Finding the strain along [110] under uniaxial stress that gives BaHfZn2 (P4/mmm) the wanted density

Here we search for the strain along [110] under uniaxial stress at which the density of BaHfZn2 (P4/mmm) equals 8.311 g/cm³ to within 0.010 g/cm³, using PBEsol in the unnamed code. Calculations are only available at the following settings: -2, -1, 0, +1 and +2 %.

To begin with, we calculate at 0 % and get 8.205 g/cm³. So far the result is too low. We know that stretching a crystal usually lowers its density, and that points the search toward -2 %. The run with -2 % gave 8.312 g/cm³. That falls within the tolerance, which finishes the search after two runs. To hit 8.311 g/cm³ exactly, interpolation between the runs points to about -1.98 %.